Sought: the pressure at which MgSn5O6 (Pm) has a band gap of 0.9 eV, within 0.1 eV. Calculations with PBE+D3(BJ) in GPAW. The available settings are limited to 0, 2.5, 5 and 7.5 GPa.

At 7.5 GPa the value is 0.2 eV. The first run used the extreme setting, and its value was too low, so only settings on one side remain. Next is 2.5 GPa, giving 0.7 eV.

A straight line through the last two results points to about 0.5 GPa. The nearest setting, 0 GPa, gives 0.9 eV. That matches 0.9 eV within tolerance, and the search stops here, after three runs.